# Zn6Te5S (Cm): band gap against biaxial strain in the (010) plane

Aim: find the biaxial strain in the (010) plane at which Zn6Te5S (Cm) has a band gap of 0.53 eV, within 0.01 eV, using LDA in CP2K 2026.2. Relaxation of the structures was done earlier with PBE, not with the method used here. Settings are limited to -1, 0, +1 and +2 %.

At −1 %, the first run gives 0.68 eV. Because the first run already sits at the end of the available range and its result is too high, the search continues on the one remaining side with 0 %, which yields 0.62 eV. Moving further in the same direction, to +2 %, gives 0.43 eV. Drawing a straight line through the last two results puts the target near +0.9 %. The closest available setting is +1 %, which gives 0.53 eV. With 0.53 eV at +1 %, the target is reached after four runs.

The runs described above are listed below in the order they were made.

\begin{tabular}{lr}
\hline
strain (\%) & band gap (eV) \\
\hline
-1 & 0.68 \\
0 & 0.62 \\
2 & 0.43 \\
1 & 0.53 \\
\hline
\end{tabular}